### Finding the biaxial strain in the (100) plane that gives SiGe3O8 (P2/m) a chosen band gap

The task is to find the biaxial strain in the (100) plane at which the band gap of SiGe3O8 (P2/m) reaches 4.88 eV, within 0.03 eV. Calculations with G0W0@PBE in VASP 6.6.1 answer it. The crystal structures were relaxed beforehand with r2SCAN. The search is limited to -1, 0, +1 and +2 %. Runs cannot be made at any other setting.

The search starts at 0 %. The result is 4.63 eV. Too low so far. To find the direction, the next run is at -1 %. The result is 4.87 eV. That is close enough to 4.88 eV. No further runs are needed.